This search looks for the share of Si replaced by Ge that gives VCoSi (half-Heusler) a density of 6.568 g/cm³ ± 0.080 g/cm³. The runs are made with PBEsol in Quantum ESPRESSO. The available settings are limited to 0, 25, 50, 75 and 100 %.

The search begins at 75 %, which gives 7.125 g/cm³. This is above the target. To learn which way to go, a second run is made at 25 %. It gives 6.349 g/cm³.

The linear estimate from the last two runs is about 39 %. The next run uses the nearest available setting, 50 %, and gives 6.742 g/cm³. The results for 25 % and 50 % lie on either side of 6.568 g/cm³. These are neighbouring settings. Neither falls within the tolerance. The closer result comes from 50 %: 6.742 g/cm³. A straight line between them would reach 6.568 g/cm³ near 39 %.